The aim is to find the strain along [010] under uniaxial stress at which the Fermi velocity of FeCo2Pt (Pmm2) reaches 2.560 ×10⁵ m/s, within 0.005 ×10⁵ m/s. This is determined from LDA calculations in GPAW 26.7.0. Before the present calculations, each structure was relaxed with PBEsol. Results can be obtained for 0, +0.8, +1.6 and +2.4 %, and for no setting in between or beyond.

Starting at 0 %, the result is 2.486 ×10⁵ m/s. Starting from an extreme setting gave a value that is too low. That leaves settings on one side only, and the next run, with +1.6 %, gives 2.558 ×10⁵ m/s. The result lies close enough to the target of 2.560 ×10⁵ m/s, so no further run is needed.